This section determines, by calculation with PBEsol in Quantum ESPRESSO, the pressure that gives AlCdSbS4 (I-4) a change in volume per atom of -12.23 % to within 0.50 %. At settings other than 1.5, 3, 4.5 and 6 GPa, no runs could be done.

The calculation at 6 GPa serves as a starting point and gives -14.43 %. The value from the first run is too low, and that run used the extreme setting. Accordingly, the search continues on the one remaining side with 3 GPa, which gives -8.44 %. A straight line fitted through the two latest points meets the target near 4.9 GPa. The closest setting available, 4.5 GPa, yields -12.05 %. At 4.5 GPa the value is -12.05 %, which satisfies the target. In all, three runs were required.